For YCuO2 (R-3m), we search for the share of Y replaced by In that brings the lattice parameter a to 3.51 Å, accepting any result within 0.01 Å. All runs use PBEsol in VASP. Runs are available at 0, 33.3, 66.7 and 100 % and at no other settings.

We begin at 100 % and obtain 3.31 Å. With the starting setting at the edge of what is available and its result below the target, the search can only proceed in one direction. It moves to 33.3 %, where the calculation returns 3.45 Å. A straight line through the last two runs reaches the target at about 5 %. The nearest available setting is 0 %, which gives 3.51 Å. This is within the tolerance, so the search is complete.